## Finding the strain along [100] under uniaxial stress that gives Sc3AlN4 (Pm) a chosen mean nearest-neighbour distance

At what strain along [100] under uniaxial stress does the mean nearest-neighbour distance of Sc3AlN4 (Pm) reach 2.030 Å, to within 0.001 Å? We answer this with calculations using PBE in VASP. The set of available settings is limited to 0, +1, +2 and +3 %.

We start at 0 %, which gives 2.043 Å.

At the extreme setting the value is too high. With no setting further out to try, the search has to continue on the opposite side, and +1 % is the next candidate. Its result is 2.037 Å.

A straight line through the last two runs reaches the target at about +2.2 %. The nearest available setting is +2 %, which gives 2.030 Å.

This result is close enough to the target, so no further runs are needed.